The aim is to find which of 13 arsenic-doped crystals has a maximum gap near the Fermi level of 1.42 eV, within 0.05 eV. The maximum gap near the Fermi level is calculated with PBEsol in Quantum ESPRESSO 7.5, one candidate at a time.

From earlier calculations, the change in volume per atom is known for every candidate. The values are shown below.

```
candidate  crystal structure                                                                defect  change in volume (%)
ScTlS2              P6_3/mmc                                            As-doped, cell of 32 atoms                 0.346
ZrSiC2                   R3m                                            As-doped, cell of 28 atoms                 3.621
La3YO6                  P3m1                                            As-doped, cell of 30 atoms                 6.903
GaAlP2                   R3m  As-doped, +4.5% biaxial strain in the (0001) plane, cell of 28 atoms                 0.426
CdSe                wurtzite                                            As-doped, cell of 36 atoms                −0.154
Li5GaTeN2             P4/mmm                                            As-doped, cell of 36 atoms                −2.670
TiC              zinc blende                                            As-doped, cell of 32 atoms                 3.272
Cd2TeSe                 P3m1                                            As-doped, cell of 36 atoms                −0.362
Cd2SeS                   R3m  As-doped, +0.5% biaxial strain in the (0001) plane, cell of 28 atoms                 0.132
RbKSe3                    P1                                            As-doped, cell of 30 atoms                 1.296
Si5Ge                   P2/m                                            As-doped, cell of 24 atoms                −0.330
BeCd3SeS3                R3m                                            As-doped, cell of 32 atoms                −0.002
Al2GaN3                 P3m1                                            As-doped, cell of 24 atoms                 7.370
```

For arsenic-doped crystals, earlier results show a general trend: where the change in volume per atom is larger, the maximum gap near the Fermi level is mostly larger. This trend guides the choice.

For the first candidate, As-doped Cd2SeS, the calculated maximum gap near the Fermi level is 0.51 eV. Since the result is below the target, a crystal with a larger change in volume per atom is chosen next. This is As-doped ZrSiC2, whose change in volume per atom is 3.621 %, and its result is 1.20 eV. The result lies below the target, so the search turns to As-doped La3YO6, whose change in volume per atom of 6.903 % is larger. Its calculated value is 2.26 eV. The interval from 3.621 % to 6.903 % is where, according to the results and the guiding rule, the change in volume per atom of the wanted crystal should lie. None of the candidates not yet computed falls inside it, and the search therefore ended without a result. Its closest approach was As-doped ZrSiC2, at 1.20 eV.